At which biaxial strain in the (11-20) plane does the volume per atom of InSb (wurtzite) come to 34.59 Å³, within 0.04 Å³? This is determined from revPBE+D3(BJ) calculations carried out in CP2K. Calculations can be carried out only at -1, -0.5, 0, +0.5 and +1 %.

At 0 %, the first calculation yields 34.80 Å³.

The current value is too high. It is known that stretching a crystal usually gives it more volume. The search therefore moves to -1 %, which yields 34.40 Å³.

A straight line through the last two runs reaches the target at about -0.52 %. The nearest available setting, -0.5 %, gives 34.60 Å³.

Since this is within the tolerance, the search terminates here, having required three runs.